This section describes a search for the pressure that brings the minimum direct gap of ZrHfC2O8 (I-4m2) to 4.789 eV, with a tolerance of 0.007 eV. All runs use PBEsol in VASP. Only the settings 0, 1.5, 3 and 6 GPa are available for runs.

A first calculation at 0 GPa yields 4.648 eV. With the first run made at a limit of the range and its value too low, settings on only one side are left for consideration. 1.5 GPa is selected next. The result is 4.686 eV.

From a linear estimate based on the last two results, the target is expected near 5.6 GPa. The closest setting that can be used is 6 GPa, where 4.792 eV is obtained. The target is thereby met within the tolerance, so no further runs are made.

All runs described above are listed in the table below in the order in which they were carried out.

```
pressure (GPa)  minimum direct gap (eV)
0                                 4.648
1.5                               4.686
6                                 4.792
```